Find, among 12 crystals that contain nickel, one with an elastic constant C44 of 26 GPa within 4 GPa. Each candidate is calculated in turn with SevenNet-l3i5 in SevenNet. Below, volume per atom for each candidate, taken from earlier calculations.

| candidate | structure | volume per atom (Å³) |
|---|---|---|
| Ni3Pd3Si2Ge | P-6 | 13.109 |
| Al4CoNi2Pt | I4/mmm | 12.727 |
| FeNi3 | Cu3Au type | 11.071 |
| Ta6FeNi | Pm-3 | 16.783 |
| FeCoNi | I4mm | 10.915 |
| Al3NiPtRh | P4mm | 13.540 |
| Al8CoNi3 | P4/mmm | 15.061 |
| CoNiPt2Si8 | R3m | 14.471 |
| MnFeNi2 | P-6m2 | 10.762 |
| V6NiSi | Pm-3 | 12.789 |
| Al3NiIrRu | P4mm | 13.233 |
| Ni2Si | antifluorite | 12.496 |

Use the trend found earlier for crystals that contain nickel: a larger volume per atom mostly means a lower elastic constant C44.

1. The search begins with Ni2Si, giving 55 GPa.
2. Too high, so the next pick has a larger volume per atom: Al3NiPtRh, 13.540 Å³, giving 64 GPa.
3. Against the rule of thumb, Al3NiPtRh lands further from the target. Clearly volume per atom alone does not decide, and we continue. To bring the value down, we choose a larger volume per atom. Al8CoNi3 has 15.061 Å³ and gives 27 GPa.

This is the crystal sought, found after three runs.